Looking among crystals that contain nickel for one with a given density

Which of these 16 crystals that contain nickel has a density of 11.2 g/cm³, give or take 0.2 g/cm³? One candidate at a time, PBE calculations in VASP answer that. Each candidate's mean atomic mass is already available and listed here.

| candidate | structure | mean atomic mass (u) |
|---|---|---|
| FeNi2Pt | R3m | 92.1 |
| MnNiSb2 | P-3m1 | 89.3 |
| FeNiB2 | Amm2 | 34.0 |
| NiRhRu | P3m1 | 87.6 |
| CrFe2Ni | P4mm | 55.6 |
| NiGe2 | CdI2 type | 68.0 |
| CoNi2Si3Ge3 | Imm2 | 53.2 |
| Ti4Co3Ni5Sn4 | P-43m | 71.0 |
| LaCoNiGe2 | P4/mmm | 80.4 |
| HfCoNi | P-4m2 | 98.7 |
| FeCo2Ni | Cmmm | 58.1 |
| MnFeNi4Pt2 | P-4m2 | 92.0 |
| Li3Ni2SbO6 | C2/m | 29.7 |
| HfNi3Si3Ge | Pm | 63.9 |
| Co4NiRh | Cm | 66.2 |
| FeNi | P4/nmm | 57.3 |

Earlier results for crystals that contain nickel show that those with a higher mean atomic mass mostly have a higher density, which helps guide the choice.

First up is FeCo2Ni, which gives 8.7 g/cm³. Too low. Moving to a higher mean atomic mass, the next candidate is LaCoNiGe2 at 80.4 u, giving 7.6 g/cm³. Here LaCoNiGe2 breaks the rule of thumb, moving away from the target, so more than mean atomic mass matters. To bring the value up, HfCoNi is next, as its mean atomic mass is higher (98.7 u). The result is 12.0 g/cm³. Based on a straight line through the previous two results, a mean atomic mass of about 95.4 u should do it. That makes FeNi2Pt (92.1 u) the best choice left, and it gives 12.1 g/cm³. Against expectation, FeNi2Pt lands further from the target, which shows that mean atomic mass isn't the only factor. With the last result too high, NiRhRu follows (mean atomic mass 87.6 u, which is lower), and it gives 11.1 g/cm³. This crystal matches 11.2 g/cm³ within tolerance, which ends the search.